This search goes through 11 crystals that contain selenium, one at a time, until one shows a band gap of 2.02 eV within 0.08 eV. Method: PBE0@PBE in GPAW 26.7.0. Structures were relaxed beforehand with PBE. Candidates with their known mean atomic mass:

| candidate | mean atomic mass (u) |
|---|---|
| Cd4Te3Se (P-43m) | 113.93 |
| Pb8Te3Se3S2 (Pm) | 146.34 |
| Zn5CdSe6 (P3m1) | 76.09 |
| Zn2BeSeS2 (P3m1) | 47.14 |
| Cd3TeSeS (Imm2) | 95.98 |
| Na2SeO4 (Fddd) | 26.99 |
| HfSe2 (P2_1/c) | 112.14 |
| ZrHfSe4 (I4_1/a) | 97.60 |
| ZrPbSeO2 (P4mm) | 81.88 |
| Zn4Te2SeS (Pm) | 78.47 |
| AlAgSe2 (I-42d) | 73.20 |

Guide for the choice: in earlier results for crystals that contain selenium, mean atomic mass and band gap mostly move in opposite directions, a higher mean atomic mass with a smaller band gap. The search begins with Na2SeO4, whose band gap is 6.02 eV. That is too high, so the next candidate should have a higher mean atomic mass: Cd4Te3Se, with 113.93 u, which gives 1.90 eV. The last two results give a linear estimate of about 111.40 u for the mean atomic mass. Among the remaining crystals HfSe2 is closest, at 112.14 u. It gives 2.03 eV. The search ends here, with this crystal as the answer.